Task: find the biaxial strain in the (0001) plane at which GaCu6Bi (P-6m2) has a strain normal to the plane of -1.074 % (tolerance 0.100 %). Method: PET-OMat-S, in UPET 0.3.1. Restriction: the setting is limited to -1, -0.5, +0.5 and +1 %.

Starting at -1 %: 1.181 %.
The value is too high. Given that a crystal that is stretched in a plane usually gets thinner across it, the appropriate next setting is -0.5 %. The run with -0.5 % gives 0.593 %.
Estimate (straight line, last two runs): +0.92 %. Available setting closest to it: +1 %, with -1.055 %.
That meets the target of -1.074 % within the tolerance, so no further run is needed.